At which strain along [110] under uniaxial stress does SiC (zinc blende) have a volume per atom of 10.51 Å³? A deviation of up to 0.01 Å³ is accepted. The search uses EDIP calculations run in LAMMPS. No runs can be made at settings other than -2.4, -1.2, 0, +1.2 and +2.4 %.

The first setting is -2.4 %. It yields 10.23 Å³. The current value is too low. It is known that stretching a crystal usually gives it more volume. The next setting is chosen on that basis. The run uses 0 %. It gives 10.38 Å³. Drawing a straight line through the last two runs puts the target at about +2.1 %. The run is made at +2.4 %, as close as possible. It gives 10.51 Å³. This value is within the tolerance around the target of 10.51 Å³. The search is complete after three runs.